Target: an ionisation energy of 4.979 eV, within 0.060 eV. Candidates: 16 films with (11-20) faces. Method: PBEsol in VASP 6.6.1, one calculation at a time. Structures: relaxed first with PBE, a separate method. The table lists the band gap of each candidate. The values come from earlier calculations.

| candidate | crystal structure | film | band gap (eV) |
|---|---|---|---|
| In5AsP4(11-20) | R3m | 8.5 Å | 1.08 |
| AlN(11-20) | wurtzite | 11.0 Å | 2.91 |
| ZnTe(11-20) | wurtzite | 6.5 Å | 2.01 |
| YAlN2(11-20) | R3m | 6.8 Å | 1.41 |
| AlInSbAs(11-20) | R3m | 8.7 Å | 0.89 |
| Cd5Te2Se2S(11-20) | R3m | 6.7 Å | 1.41 |
| MgZnCdO3(11-20) | P3m1 | 10.1 Å | 1.02 |
| ScAlN2(11-20) | P3m1 | 8.4 Å | 2.13 |
| Ge2SnTeSe2(11-20) | P3m1 | 8.3 Å | 0.76 |
| AlInP2(11-20) | R3m | 10.1 Å | 1.08 |
| GaInAs2(11-20) | R3m | 8.4 Å | 0.90 |
| GePb2C(11-20) | R3m | 4.1 Å | 0.45 |
| Ge5Sn(11-20) | P3m1 | 8.4 Å, H-capped | 0.65 |
| BN(11-20) | wurtzite | 7.7 Å | 3.90 |
| AlBPN(11-20) | P3m1 | 7.9 Å | 1.67 |
| Al2InN3(11-20) | – | 10 Å, In at the surface | 1.10 |

The choice rests on earlier results for films with (11-20) faces. In these, the band gap and the ionisation energy mostly rise together.

The first candidate is MgZnCdO3(11-20). Its ionisation energy comes out at 5.519 eV. Since the result is too high, the next candidate has a smaller band gap. This is GePb2C(11-20), with 0.45 eV. Its result: 4.454 eV. A straight line through the last two results puts the target at a band gap of about 0.73 eV. Of the candidates left, Ge2SnTeSe2(11-20) comes nearest, at 0.76 eV. It gives 4.896 eV. From the last two results, a straight line gives a band gap of about 0.82 eV. The candidate AlInSbAs(11-20), at 0.89 eV, is nearest. It gives 4.953 eV. The tolerance is met, so this is the crystal we wanted.